# Adjustment of pressure to meet a lattice parameter a specification for W3MoTe6S2 (Pm)

To find the pressure that brings the lattice parameter a of W3MoTe6S2 (Pm) to 6.224 Å (within 0.003 Å), a series of vdW-DF-cx calculations was run in SIESTA. Only the following settings can be checked: 0, 1, 2 and 4 GPa.

At 0 GPa, the starting point, the result is 6.238 Å. The value so far is too high. Since pressure usually shortens the lattice parameters, the next run moves to 2 GPa, which gives 6.209 Å. Drawing a straight line through the last two results puts the target near 1.0 GPa. At 1 GPa, the nearest setting available, the result is 6.223 Å. Since this is within tolerance, the search ends after three runs.